Using WC in SIESTA 5.4.2, we calculated the minimum direct gap for one candidate at a time in order to find which of 12 crystals that contain lanthanum reaches 3.84 eV within 0.07 eV. The table below gives the formation energy of every candidate as known from previous calculations.

| candidate | structure | formation energy (eV/atom) |
|---|---|---|
| LaYAl2O6 | Imm2 | −3.491 |
| Sr2LaTaO6 | Pmm2 | −3.198 |
| La5AlO9 | R3 | −3.429 |
| LaOF | R-3m | −4.007 |
| LaAlO3 | R-3c | −3.509 |
| Ba2LaTaO6 | C2/m | −3.279 |
| LaTaO4 | Cmmm | −3.186 |
| LaYO3 | P3m1 | −3.710 |
| LaLuO3 | P3m1 | −3.657 |
| La4Y2O9 | C2/m | −3.614 |
| Ba2LaPO6 | Fm-3m | −2.928 |
| KLaSn2O6 | P4/mmm | −2.189 |

In previous work on crystals that contain lanthanum, crystals with a higher formation energy were found for the most part to have a smaller minimum direct gap. This observation informed the order in which candidates were examined.

1. LaYAl2O6 was calculated first, with a minimum direct gap of 4.06 eV.
2. The result lies above the target. The next candidate, La5AlO9, has a higher formation energy (−3.429 eV/atom) and gave 3.80 eV.

As the value lies within the tolerance, this is the crystal sought, found after two runs.